### Selecting one of the crystals of space group Pm-3 by its density

We search 11 crystals of space group Pm-3 for a density of 6.2 g/cm³, within 0.1 g/cm³. Each candidate is calculated in turn with SevenNet-l3i5 in SevenNet 0.13.0. For each candidate, the mean atomic mass is known in advance. The values are:

| candidate | mean atomic mass (u) |
|---|---|
| AlMo6Si | 78.8 |
| V6AlP | 45.5 |
| NaLuPd6O8 | 60.3 |
| V6AlAs | 50.9 |
| V6FePt | 69.6 |
| V6InSn | 67.4 |
| Mn6FeNi | 55.5 |
| V6FePd | 58.5 |
| V6FeNi | 52.5 |
| Nb6InSn | 98.9 |
| V6AlSb | 56.8 |

In earlier results for crystals of space group Pm-3, mean atomic mass and density mostly rise together. We pick candidates with this in mind.

1. First candidate: Mn6FeNi. Result: 8.2 g/cm³.
2. Too high. Next is V6AlP, whose mean atomic mass is lower at 45.5 u. The result is 5.8 g/cm³.
3. Drawing a straight line through the last two results gives a mean atomic mass near 47.2 u. Next is V6AlAs, with 50.9 u. It gives 6.2 g/cm³.

That is within the tolerance, so this crystal is the one sought. The search took three runs.